### Tuning the lattice parameter a of SrCaSn (Pnma) by share of Sn replaced by Ge

At which share of Sn replaced by Ge does the lattice parameter a of SrCaSn (Pnma) come to 8.0488 Å, within 0.0100 Å? Calculations with vdW-DF-C09 in SIESTA are used to answer this. Only the following settings can be computed: 0, 25, 50, 75 and 100 %.

Starting at 75 %, the result is 8.0815 Å. This is above the target, and one run does not show which direction lowers it, so a second run is made at 50 %. It gives 8.1524 Å. Reversing direction, the next run is at 100 % and yields 8.0067 Å. None of the available settings reaches 8.0488 Å within the tolerance. The target lies between the results of the adjacent settings 75 % and 100 %, and 75 % is the closer of the two at 8.0815 Å. Linear interpolation gives an estimate of about 86 %.